The question is at which biaxial strain in the (001) plane the mean nearest-neighbour distance of Na2TaNbO6 (P4/mmm) reaches 2.1359 Å, to within 0.0020 Å. We answer it by calculation with PBE in VASP. The calculations are limited to a fixed set of settings, namely -3, -2, -1 and 0 %, and no values in between are available.

We begin at 0 % and obtain 2.1493 Å.

The value so far is too high. Since stretching a crystal usually moves its atoms apart, the next setting should lie on the side this indicates, and so we take −1 %, which gives 2.1364 Å. This result is within the tolerance, so the search is finished.